The aim is to find the biaxial strain in the (0001) plane at which the band gap of LuAlO3 (R3m) reaches 3.74 eV, within 0.01 eV, using PBE calculations in VASP. Runs are possible only at the following settings: -3, -2, -1 and 0 %.

The first run, at 0 %, gives 3.58 eV.

Too low at the extreme setting means the remaining settings are all on one side. The next run uses -2 % and returns 3.74 eV. Being within the tolerance, this result concludes the search.